Adjusting biaxial strain in the (0001) plane to reach a target maximum atomic spin moment in YFe2 (P6_3/mmc)

For YFe2 (P6_3/mmc), the biaxial strain in the (0001) plane is varied until the maximum atomic spin moment comes to 1.879 μB within 0.006 μB, with each run calculated by PBE in SIESTA. As input, the calculations used structures previously relaxed with PBEsol. We can run the calculations at 0, +0.75, +1.5 and +2.25 %, and at no other settings.

The first run, at 0 %, gives 1.836 μB.

Too low at the extreme setting means the remaining settings are all on one side. The next run uses +0.75 % and returns 1.879 μB.

This lies within the tolerance, so the search ends here.